Using Quantum ESPRESSO with PBEsol, we determined which biaxial strain in the (0001) plane brings the band gap of ZnBeS2 (P3m1) to 2.795 eV, allowing a deviation of 0.020 eV. Runs are available at -3, -1.5, 0, +1.5 and +3 % and at no other settings.

We began at -3 %, which yields 2.623 eV. Since the first run was made at an extreme setting and the value obtained was too low, the remaining settings all lie on one side. Of these, 0 % is the next, and it gives 2.942 eV.

A linear estimate based on the last two points places the target near -1.4 %. We therefore ran at -1.5 %, the closest setting available, and obtained 2.795 eV. This lies within the tolerance, and the search ends here.